# Volume per atom of NbWO4 (Pmn2_1) as a function of biaxial strain in the (001) plane

At which biaxial strain in the (001) plane does the volume per atom of NbWO4 (Pmn2_1) reach 11.87 Å³, within 0.02 Å³? PBE calculations in VASP 6.6.1 are used to find out. Runs are available only at 0, +1.2, +2.4 and +3.6 %.

We begin at 0 % and obtain 11.64 Å³.

Because stretching a crystal usually gives it more volume, a value that is too low calls for a move toward +1.2 %. That run gives 11.75 Å³.

A straight line through the last two runs reaches the target at about +2.5 %. The nearest available setting, +2.4 %, gives 11.86 Å³.

This is within the tolerance, and the search ends.

The runs described above are summarized below in chronological order.

| strain (%) | volume per atom (Å³) |
|---|---|
| 0 | 11.64 |
| 1.2 | 11.75 |
| 2.4 | 11.86 |